The task is to find, among 9 crystals with the rock-salt structure, a crystal whose Fermi velocity is 11.589 ×10⁵ m/s, with a tolerance of 0.300 ×10⁵ m/s. Each candidate is calculated in turn using revPBE in SIESTA. Previous calculations provide the volume per atom of each candidate, and the table below gathers them together.

| candidate | volume per atom (Å³) |
|---|---|
| NiS | 13.417 |
| SiPb | 26.101 |
| SiSn | 23.356 |
| SiGe | 18.662 |
| TiC | 10.328 |
| InSi | 23.202 |
| NbC | 11.395 |
| TiSi | 16.847 |
| NbN | 10.962 |

Among crystals with the rock-salt structure, a larger volume per atom has mostly gone together with a higher Fermi velocity in earlier results, and this is used to choose among the candidates.

Starting with SiPb, we obtain a Fermi velocity of 13.132 ×10⁵ m/s. Since the value exceeds the target, the next candidate should have a smaller volume per atom. This is SiSn, at 23.356 Å³, which yields 12.755 ×10⁵ m/s. From the last two results, a straight line suggests a volume per atom of about 14.866 Å³. The remaining candidate closest to this is NiS (13.417 Å³), giving 6.356 ×10⁵ m/s. Assuming a straight line through the last two results gives an estimated volume per atom of 21.545 Å³. Of the candidates still open, InSi, with 23.202 Å³, is closest. It gives 11.767 ×10⁵ m/s. That matches the target, 11.589 ×10⁵ m/s, and the search ends here.